Here the biaxial strain in the (001) plane is varied until the calculated strain normal to the plane of Na2CaOF2 (P4/mmm) lies within 0.03 % of -0.14 %. All runs use PET-OMat-S+D3(BJ) in UPET 0.3.1. The available settings are -1, -0.5, +0.5 and +1 %, and runs at any other setting are not possible.

Starting at +1 %, the workflow obtains -0.30 %.

It is known that a crystal that is stretched in a plane usually gets thinner across it. With the value so far too low, the workflow continues on the side this indicates and calculates +0.5 %, which yields -0.15 %.

The result is within the tolerance, so the workflow accepts it and stops the search.